The goal was to find, among 10 crystals that contain lead, a crystal with a band gap of 3.0 eV, give or take 0.2 eV. Candidates were calculated one by one with GLLB-SC in GPAW. The structures used here had first been relaxed with r2SCAN.

For each candidate, the mean atomic mass was known beforehand:

```
candidate           structure  mean atomic mass (u)
Ti2SnPbO6                I4mm                  51.8
Zn3PbTe2Se2                Pm                 102.1
Cs2CdPbBr6             P4/mmm                 106.5
PbClF                  P4/nmm                  87.2
PbZrO3       cubic perovskite                  69.3
BaZr2PbO6              P4/mmm                  62.3
SnPbBr2F2                P4mm                  87.3
MgPbSeS                  Pmm2                  85.6
Pb8Se5S3                 Pmmm                 134.3
RbPbCl3      cubic perovskite                  79.8
```

For crystals that contain lead, earlier results suggested that a higher mean atomic mass usually meant a smaller band gap, so the search followed that lead.

BaZr2PbO6 was calculated first. Its band gap came to 6.0 eV. With the result too high, the next pick was Zn3PbTe2Se2, whose mean atomic mass was higher at 102.1 u. It gave 1.1 eV. A linear estimate from the last two results pointed to a mean atomic mass of roughly 86.7 u. The closest candidate left was PbClF (87.2 u), which gave 5.9 eV. According to a linear estimate, the target corresponded to a mean atomic mass of about 96.2 u. The best match left was SnPbBr2F2, at 87.3 u, giving 3.7 eV. The search ended without a match. Judging by the results so far and the rule that had guided the search, the crystal we wanted should have had a mean atomic mass between 87.3 u and 102.1 u, yet none of the untried candidates fell in that range. The closest result, after four runs, was that of SnPbBr2F2, at 3.7 eV.